The task is to find the thickness of a film with (100) faces that brings the mean nearest-neighbour distance of WMoN2 (Pmm2) to 2.1158 Å, within 0.0030 Å, with PET-OMAD-S calculations in UPET 0.3.1. No settings other than 4.3, 7.1, 10 and 12.8 Å were accessible to the calculations.

At 7.1 Å, the first run yields 2.1005 Å. With the value too low and only one run so far, a second run at 4.3 Å is needed. It yields 2.0688 Å. Since the last step went the wrong way, the search turns to 10 Å, which gives 2.1152 Å. With this value inside the tolerance, no further runs are needed.